The question here: at what thickness of a film with (11-20) faces does the ionisation energy of Hg2TeSe (R3m) reach 5.020 eV, within 0.007 eV? We answer it with PBEsol calculations in VASP 6.6.1. Keep in mind that the runs are limited to 4.5, 6.7, 9 and 11.2 Å.

At 9 Å, the first result is 5.071 eV. Too high so far. A second run at 6.7 Å, to learn the direction, gives 5.072 eV.

Wrong direction. Going to the other side, at 11.2 Å, we get 5.019 eV. That is within the tolerance, so the search ends here after three runs.